## Which of the crystals of space group F-43m that contain oxygen has the wanted band gap

The task is to find, among 9 crystals of space group F-43m that contain oxygen, one whose band gap equals 4.994 eV within 0.040 eV. Calculations with HSE06 in VASP are done one candidate at a time. Before these calculations, all structures were relaxed with PBEsol. The mean atomic mass requires no new calculation. The table shows it for every candidate.

| candidate | mean atomic mass (u) |
|---|---|
| SrLaTiAlO6 | 39.74 |
| CaZrSnPbO6 | 55.32 |
| KCaHfNbO6 | 44.66 |
| MgGa4CdO8 | 38.83 |
| CaSO4 | 22.69 |
| NaCaHfNbO6 | 43.05 |
| HgSO4 | 49.44 |
| CaLaTiAlO6 | 34.98 |
| CaLiHfNbO6 | 41.44 |

Among crystals of space group F-43m that contain oxygen, a higher mean atomic mass mostly goes with a smaller band gap. We use this to guide the search. The starting candidate is HgSO4. The value obtained is 3.682 eV. This is too low. The next candidate should have a lower mean atomic mass. We take CaLaTiAlO6, with a mean atomic mass of 34.98 u. It gives 4.505 eV. Drawing a straight line through the last two points, we expect the target at a mean atomic mass of roughly 26.39 u. We take CaSO4 (22.69 u), the nearest remaining. The result is 6.634 eV. This search closes without a result after three runs. Its guiding rule and the values found so far point to a mean atomic mass above 22.69 u and below 34.98 u. No candidate left untried lies in that window. The best approach was 4.505 eV, for CaLaTiAlO6.